Choosing among crystals that contain lanthanum by effective hole mass

Among 10 crystals that contain lanthanum, which one has an effective hole mass of 1.09 mₑ, to within 0.06 mₑ? Each candidate is calculated in turn with AM05, using SIESTA. Before these calculations, all structures were relaxed using r2SCAN.

The table below lists the band gap of every candidate, taken from earlier calculations.

| candidate | band gap (eV) |
|---|---|
| La2ScAlO6 (P-6m2) | 3.213 |
| LaLuTaNbO8 (P2) | 3.447 |
| LaTiAlPbO6 (P4/nmm) | 1.564 |
| LaTiAlPbO6 (P4_2/mmc) | 2.160 |
| LaScB2S6 (R-3) | 1.831 |
| LiLaNb2O7 (I-4m2) | 1.488 |
| La2LuAlO6 (P-6m2) | 3.378 |
| LaScO3 (P3m1) | 3.531 |
| LaScB2Te6 (R-3) | 0.798 |
| LiLaTa2O7 (I-4m2) | 2.172 |

To guide the choice, we rely on earlier results for crystals that contain lanthanum: where the band gap is larger, the effective hole mass is mostly larger as well.

1. First, LaScB2Te6 is calculated, giving an effective hole mass of 0.38 mₑ.
2. Since the value is too low, we try LaScB2S6, whose band gap is larger at 1.831 eV. The result is 0.68 mₑ.
3. A linear estimate from the last two results suggests a band gap of about 3.243 eV. Among those left, La2ScAlO6 is nearest, with 3.213 eV. Its result is 2.30 mₑ.
4. A straight line through the last two results puts the target at a band gap of about 2.181 eV. Of the remaining candidates, LiLaTa2O7 comes nearest (2.172 eV), and it gives 1.48 mₑ.
5. Since the value is too high, we try LaTiAlPbO6 (P4_2/mmc), whose band gap is smaller at 2.160 eV. The result is 0.88 mₑ.

After five runs, the search stops without a match. Judging by the results so far and the rule that guided the search, the crystal we want should have a band gap between 2.160 eV and 2.172 eV, but none of the untried candidates falls in that range. The closest result was that of LaTiAlPbO6 (P4_2/mmc), at 0.88 mₑ.